# ZrTi3O8 (C222): finding the biaxial strain in the (010) plane that gives the wanted mean nearest-neighbour distance

At what biaxial strain in the (010) plane does the mean nearest-neighbour distance of ZrTi3O8 (C222) reach 1.9696 Å, within 0.0020 Å? We answer this with PET-MAD-S 1.6+D3(BJ) calculations in UPET 0.3.1. Only a fixed set of settings can be run: 0, +0.8, +1.6 and +2.4 %.

Our first setting is 0 %. It gives 1.9388 Å. With the value too low, we look to what we know: stretching a crystal usually moves its atoms apart. This points to +0.8 %, which gives 1.9502 Å. Draw a straight line through the last two results. It hits the target near +2.16 %. We run at +2.4 %, the closest setting we have, and get 1.9706 Å. That falls within the tolerance. We are done after three runs.